Question: which biaxial strain in the (11-20) plane gives Si3Ge2 (R-3m) a density of 3.54 g/cm³, within 0.01 g/cm³? It is answered by runs with Tersoff in LAMMPS. The setting must be one of 0, +1.5, +3 and +4.5 %, as no other runs are possible.

The first run, at 0 %, gives 3.63 g/cm³. Next step: +3 %, chosen because the value is too high and stretching a crystal usually lowers its density. This run gives 3.48 g/cm³.

A straight line through the last two runs reaches the target at about +1.8 %. The nearest available setting is +1.5 %, which gives 3.55 g/cm³. The search therefore ends here, after three runs, with a result close enough to 3.54 g/cm³.